Calculations with PBEsol in the unnamed plane-wave code, done one candidate at a time, are used to find which of 11 crystals of space group R3m that contain sulfur has a volume per atom of 25.20 Å³ within 0.40 Å³. For every candidate the mean atomic mass is already available:

```
candidate     mean atomic mass (u)
Mg2Zn3S5                      40.5
Cd2TeS                        96.1
Zn3Hg2S5                      75.8
Zn2TeS                        72.6
Al4CdAs4S                     55.2
In4CdSb4S                    109.1
YbTlSeS                      122.1
CdHg4S5                      107.5
MnCoSeS                       56.2
NaAg3Sb4Se7S                  88.7
Hg2TeS                       140.2
```

The choice is guided by earlier results for crystals of space group R3m that contain sulfur: those with a higher mean atomic mass mostly have a larger volume per atom.

A first calculation, for Zn2TeS, yields 23.43 Å³. The value is below the target. A candidate with a higher mean atomic mass, NaAg3Sb4Se7S at 88.7 u, gives 22.97 Å³. With NaAg3Sb4Se7S, the result moves the wrong way, which shows that mean atomic mass alone does not decide the outcome. With the result too low, CdHg4S5 is chosen for its higher mean atomic mass of 107.5 u. It returns 25.23 Å³. This crystal matches the target of 25.20 Å³ and is the one that was looked for. The search ends after three runs.